We have 15 crystals of three elements. We want one whose formation energy is -0.349 eV/atom, give or take 0.080 eV/atom. Candidates are calculated one by one with PBE+U in VASP. We start from the mean atomic mass, which is known for all candidates:

```
candidate  structure  mean atomic mass (u)
SmMnO3          Pnma                 50.66
EuGeS3           P-1                 64.15
EuRuSi          Pnma                 93.70
MnCuF6        P4_2nm                 29.06
GdNi2Si3      I4/mmm                 59.82
MnRh3O6         Cmmm                 45.97
LiNi3F7         C2/c                 28.73
Gd2CoC4         Ibam                 60.21
Gd3Ga9Pt2       Immm                106.39
Cr7PtO12         R-3                 37.55
Zn4FeO5           P1                 39.74
Eu3Al2P4        C2/c                 70.42
CaCo11O16      P-4m2                 33.73
Na4Fe3O6        C2/m                 27.35
GdCrGe3     P6_3/mmc                 85.43
```

Earlier work on crystals of three elements helps here. In those crystals, the formation energy mostly rises as the mean atomic mass rises. So we pick candidates accordingly.

Our first choice is CaCo11O16. The calculation gives -1.506 eV/atom.

The result is below the target. We move to Eu3Al2P4, with a higher mean atomic mass of 70.42 u. Its result is -1.018 eV/atom.

Too low. The next candidate should have a higher mean atomic mass. We take EuRuSi (93.70 u), which gives -0.406 eV/atom.

This is the crystal we were looking for.